### Screening crystals that contain silicon by minimum direct gap

Using HSE06@PBE in GPAW 26.7.0, we calculate the minimum direct gap of 11 crystals that contain silicon one at a time until one reaches 1.8 eV, within 0.2 eV. Before these calculations, we relax the crystal structures with PBEsol. The table lists the mean atomic mass of each candidate, which we already know.

| candidate | mean atomic mass (u) |
|---|---|
| Si4GeSnN8 (Pm) | 30 |
| Hg6Si2O7 (C2/m) | 91 |
| BaSi2 (Pnma) | 64 |
| HfSi2C3 (P3m1) | 45 |
| SiGe2SnO8 (C2) | 35 |
| Si7GeC8 (P3m1) | 23 |
| SiO2 (Fd-3m) | 20 |
| ZrSi2GeO8 (C2/m) | 29 |
| SiGe5 (Imm2) | 65 |
| SiGeSn2O8 (Cmmm) | 39 |
| Al2SiO5 (P-1) | 20 |

The choice follows a trend seen in earlier results for crystals that contain silicon. Those with a higher mean atomic mass mostly have a smaller minimum direct gap.

The first candidate is Si4GeSnN8. It gives 4.3 eV. Since the value lies above the target, we move to a higher mean atomic mass and take BaSi2, at 64 u. It yields 1.2 eV. We need a higher value, so we choose HfSi2C3, with a lower mean atomic mass of 45 u. Its result is 1.8 eV. This is the crystal we are looking for, so the search stops here.